Which of 11 crystals of three elements has a maximum zone-centre phonon frequency without LO shift of 593.81 cm⁻¹, within 20.00 cm⁻¹? Candidates were calculated one after another with MACE-MPA-0 in MACE 0.3.16.

The mean atomic mass of each candidate is already known and listed below.

```
candidate          mean atomic mass (u)
Co4WMo (F-43m)                     85.9
InPbSe2 (P4/mmm)                  120.0
CoNi2Pt (P4mm)                     92.8
In2SbP (P-4m2)                     95.6
Sn3P2N2 (Pm)                       63.7
CeScO3 (P3m1)                      46.6
Nb4CrN5 (P-6m2)                    49.4
NiCu2Sn (F-43m)                    76.1
Zn3Te2Se (P-3m1)                   88.4
Eu3CoO4 (Pm-3m)                    72.4
Nb2AlC (P6_3/mmc)                  56.2
```

Guided by earlier results for crystals of three elements, candidates were chosen on the basis that a higher mean atomic mass mostly goes with a lower maximum zone-centre phonon frequency without LO shift among them.

We began with In2SbP, whose maximum zone-centre phonon frequency without LO shift comes out as 271.55 cm⁻¹. Being too low, the value calls for a lower mean atomic mass. For Sn3P2N2, with 63.7 u, the result is 666.03 cm⁻¹. Following the linear estimate of about 69.5 u for the mean atomic mass, the next candidate was Eu3CoO4 (72.4 u), which yields 308.75 cm⁻¹. With the results in hand and the search rule applied, the wanted crystal is expected to have a mean atomic mass between 63.7 u and 72.4 u. Among the candidates not yet tried, none lies in that range, and the search therefore ends here. The closest value was found for Sn3P2N2, namely 666.03 cm⁻¹.